# Finding a crystal with a given maximum zone-centre phonon frequency without LO shift among crystals of four elements

The candidates are 12 crystals of four elements. The goal is a maximum zone-centre phonon frequency without LO shift of 379.2 cm⁻¹, within 20.0 cm⁻¹. We calculate the maximum zone-centre phonon frequency without LO shift of one candidate after another, with PET-OMat-S in UPET 0.3.1. Earlier calculations provide the bulk modulus. The table shows it for each candidate.

| candidate | bulk modulus (GPa) |
|---|---|
| Cs2MnCoI6 (P-3m1) | 9.2 |
| NaScNi4Si2 (P-6m2) | 65.6 |
| CoNiPtSi6 (I4mm) | 146.7 |
| Zn2Cd2Te3Se (P3m1) | 39.0 |
| Si2GeSnC2 (Cm) | 118.1 |
| MgCd5Se4S2 (P3m1) | 46.9 |
| NdFeAgSi3 (P-6m2) | 96.8 |
| CuAu2Pt3Sn6 (P-3m1) | 91.3 |
| ZnFeNiAu (Pmm2) | 141.8 |
| ZrWMoC2 (R3m) | 218.5 |
| AlGa2InSb4 (Pm) | 42.0 |
| Fe2CoPt2Ru3 (Pmm2) | 148.8 |

We choose by bulk modulus. For crystals of four elements, a higher bulk modulus has mostly gone with a higher maximum zone-centre phonon frequency without LO shift. Start with CuAu2Pt3Sn6. The result is 222.4 cm⁻¹. This is too low, so we need a higher bulk modulus. CoNiPtSi6 has 146.7 GPa. Its result is 390.6 cm⁻¹. This crystal fits. The search stops here.